Shear strain ε_xz as a means to set the energy above the undeformed crystal of Os (hcp)

The aim here is to find the shear strain ε_xz that gives Os (hcp) an energy above the undeformed crystal of 6.5 meV/atom, within 0.9 meV/atom. All runs use PBEsol, in the unnamed plane-wave code. The available runs are limited to +0.29, +0.57, +0.86, +1.14, +1.43, +1.71 and +2 %.

The first run, at +0.57 %, gives 1.6 meV/atom.

The next run uses +1.14 % and gives 6.2 meV/atom. This choice follows from the last result, which was too low, and from the fact that the energy rises as the crystal is deformed further.

This meets the target of 6.5 meV/atom within the tolerance. The search is complete.